This entry tracks a search for the biaxial strain in the (001) plane that brings the mean nearest-neighbour distance of CuO (P4_2/mmc) to 1.9672 Å, within 0.0008 Å, using PBE calculations in GPAW. Calculations are available only at the following settings: -0.8, 0, +0.8 and +1.6 %.

A first calculation at +0.8 % yields 1.9696 Å.

The value so far is too high. Since stretching a crystal usually moves its atoms apart, the next setting to try is 0 %, which gives 1.9657 Å.

Here the available settings are simply too coarse. The target of 1.9672 Å falls between neighbouring settings 0 % and +0.8 %, and neither result is within the tolerance. Interpolating in a straight line gives about +0.31 %. The closest actual result is 1.9657 Å, for 0 %.